**Selection among titanium-doped crystals that contain nitrogen by substitution energy**

Calculations with SevenNet-l3i5 in SevenNet 0.13.0 are carried out on 9 titanium-doped crystals that contain nitrogen, one at a time, to find one with a substitution energy of -1.18 eV, within 0.10 eV. The following table gives the change in volume per atom of each candidate, taken from previous calculations.

```
candidate  crystal structure                      defect  change in volume (%)
YZrN2                   R-3m  Ti-doped, cell of 28 atoms                -1.268
NbW2CN2                 P3m1  Ti-doped, cell of 24 atoms                -0.829
Cr2WMoN4                P3m1  Ti-doped, cell of 32 atoms                -0.321
ScN                rock salt  Ti-doped, cell of 32 atoms                -1.163
Sc2AlInN4               P2/m  Ti-doped, cell of 32 atoms                 0.210
Hf3N4                  I-43d  Ti-doped, cell of 28 atoms                -0.932
BaHfN2                P4/nmm  Ti-doped, cell of 32 atoms                -1.248
Y3Sc2AlN6               P3m1  Ti-doped, cell of 36 atoms                -0.948
TaMoCN                  P3m1  Ti-doped, cell of 32 atoms                -0.539
```

The selection of candidates is guided by earlier results for titanium-doped crystals that contain nitrogen, in which a larger change in volume per atom mostly goes with a lower substitution energy.

For Ti-doped ScN, the first crystal considered, the calculation gives 0.34 eV. Since the result exceeds the target, the next candidate should have a larger change in volume per atom. Ti-doped TaMoCN, at -0.539 %, is selected and yields -1.23 eV. This crystal meets the criterion, and no further candidates need to be examined.